# Tuning the strain normal to the plane of NiPS3 (C2/m) by biaxial strain in the (001) plane

At which biaxial strain in the (001) plane does the strain normal to the plane of NiPS3 (C2/m) come to -0.435 %, within 0.040 %? We answer this with calculations using PBE+D3(BJ) in VASP. The settings available for the runs were -1, -0.5, +0.5 and +1 %, and no others.

Starting with +0.5 %, we get -0.221 %. The value so far is too high. Since a crystal that is stretched in a plane usually gets thinner across it, the next setting should lie on the side that corrects this, so we try +1 %, which gives -0.434 %. Since the result now agrees with the target within the tolerance, no further runs are needed.